### Worked example: choosing among crystals that contain cadmium by effective hole mass

Using SCAN calculations in GPAW, one crystal at a time, we look among 11 crystals that contain cadmium for an effective hole mass of 0.192 mₑ, within 0.008 mₑ. For each candidate, the band gap has been calculated before, and we gather these values in the table below.

```
candidate     structure  band gap (eV)
CdSe        zinc blende           0.95
Cd3TeSe2          I-4m2           0.82
Zn2Cd2SeS3         P3m1           1.58
CdS         zinc blende           1.46
ZnCd3Te4          P-43m           1.12
Mg2CdAs2          P-3m1           0.59
ZnCd3S4           P-43m           1.67
Cd2TeS             P3m1           0.39
CdTe        zinc blende           1.01
ScCdPS              R3m           2.26
Cd4SeS3           P-43m           1.29
```

The search is guided by a trend seen in earlier results for crystals that contain cadmium. In these, the ones with a larger band gap mostly have a larger effective hole mass as well.

For Zn2Cd2SeS3, our first candidate, the result is 0.387 mₑ. We are above the target and therefore move to a smaller band gap. For Cd4SeS3, at 1.29 eV, we find 0.302 mₑ. If the last two results are joined by a straight line, the target falls at a band gap of about 0.91 eV. The remaining candidate closest to this is CdSe, with 0.95 eV, and we find 0.214 mₑ. The straight line through the two latest results meets the target at a band gap of about 0.86 eV. Among the remaining crystals Cd3TeSe2, with 0.82 eV, is closest, and its result is 0.199 mₑ. We have therefore found the crystal we were looking for, after four runs in total.